The question is at which share of Si replaced by In the lattice parameter c of W3MoSi4Ge4 (I4mm) reaches 16.38 Å, within 0.03 Å. I answered it with MACE-MPA-0 calculations in MACE 0.3.16. For this one, runs can be done at 0, 5, 12.5 and 25 % and nowhere in between.

I started at 0 %, which gives 16.20 Å. Too low on the first try, and that try was already at one end of the range. So the remaining candidates all lie on one side, and the next run uses 12.5 %, giving 16.38 Å. The result is within the tolerance around the target, which ends the search after two runs.